## A search among crystals that contain mercury for a given band gap

Target: a band gap of 2.11 eV, within 0.08 eV. Candidates: 15 crystals that contain mercury. Method: GLLB-SC in GPAW 26.7.0, one candidate per run. The structures come from an earlier relaxation with r2SCAN.

Below, each candidate appears with its known mean atomic mass.

| candidate | structure | mean atomic mass (u) |
|---|---|---|
| Zn3HgSe4 | P3m1 | 89.1 |
| CdHgS2 | Cm | 94.3 |
| MgCdHgSe3 | P3m1 | 95.7 |
| Cd2HgC3N6 | C2/m | 45.5 |
| Cd2HgSeS2 | Imm2 | 94.8 |
| Zn3HgTe2Se2 | Cm | 101.2 |
| Zn3HgS4 | P3m1 | 65.6 |
| ZnCd6HgSe8 | P1 | 98.3 |
| MgCdHgTe3 | Imm2 | 120.0 |
| CdHgS2 | R3m | 94.3 |
| Ga2HgS4 | Aem2 | 66.9 |
| MgCdHg2S4 | Pmm2 | 83.3 |
| SrHgO2 | R-3m | 80.1 |
| Zn3CdHg2S6 | P1 | 75.2 |
| Ga2HgS4 | I-4 | 66.9 |

For crystals that contain mercury, mean atomic mass and band gap mostly move in opposite directions in earlier results. A higher mean atomic mass therefore suggests a smaller band gap.

The search begins with MgCdHg2S4, which gives 1.71 eV. Since the value is too low, we try Zn3CdHg2S6. Its mean atomic mass of 75.2 u is lower. The result is 1.94 eV. Since this is too low, a crystal with a lower mean atomic mass is taken next: Ga2HgS4 (Aem2), with a mean atomic mass of 66.9 u, which gives 2.14 eV. The result is close enough to 2.11 eV, so this is the crystal looked for.